The search covers 11 crystals of space group Pm and looks for a maximum zone-centre phonon frequency without LO shift of 848.62 cm⁻¹, allowing 30.00 cm⁻¹. Candidates are calculated singly with PET-MAD-S 1.6, using UPET. Each candidate's mean nearest-neighbour distance has been calculated before, and the table below summarizes these results.

| candidate | mean nearest-neighbour distance (Å) |
|---|---|
| ZrSi2Ge3N8 | 1.7897 |
| Ta3VS10 | 2.2844 |
| Ta3VSe10 | 2.4469 |
| Ge4Te3Se | 2.7155 |
| Ta3VO10 | 1.8676 |
| Ga5Tl3C6 | 2.0638 |
| CuAg2Sn | 2.7950 |
| PdPtIr2Si4 | 2.3997 |
| Sc3B5As8 | 2.1186 |
| WPbO5 | 1.9207 |
| GaInAsN | 2.1832 |

Since, among crystals of space group Pm, the maximum zone-centre phonon frequency without LO shift has mostly been lower where the mean nearest-neighbour distance is larger, the workflow takes this into account when choosing the next candidate. The search starts with Ge4Te3Se, and the calculation gives 173.84 cm⁻¹. This is too low, so the next candidate should have a smaller mean nearest-neighbour distance. The choice is WPbO5, whose mean nearest-neighbour distance is 1.9207 Å, and it gives 844.28 cm⁻¹. This crystal is therefore the one the search was looking for, and the search ends after two runs.